# Which of the crystals of space group Immm has the wanted mean nearest-neighbour distance

The target is a mean nearest-neighbour distance of 2.6595 Å, within 0.0300 Å. There are 11 crystals of space group Immm to choose from. Each is calculated in turn with PBEsol in the unnamed plane-wave code. All candidates have a known mean atomic mass. The table gives these values.

```
candidate	mean atomic mass (u)
Cd3Se2S	87.87
Sc2InN3	41.13
Sc2GaN3	33.61
Zr4HfS10	57.60
Ca3Ga8	61.64
In3Ag	113.08
HfSi3O8	32.56
Al3In2N5	38.06
ZrTi2C3	37.17
SnPb2S3	104.88
Sc2AlN3	26.49
```

We choose candidates using a trend in earlier results for crystals of space group Immm. In these, the mean nearest-neighbour distance is mostly larger when the mean atomic mass is higher.

1. The search begins with Sc2InN3. Its mean nearest-neighbour distance is 2.2215 Å.
2. The value falls short of the target. Cd3Se2S, whose mean atomic mass is higher at 87.87 u, is calculated next. It gives 2.7408 Å.
3. This is too high, so the next candidate has a lower mean atomic mass: Ca3Ga8, with 61.64 u. It gives 2.6780 Å.

This is the crystal we were looking for. No more candidates are needed.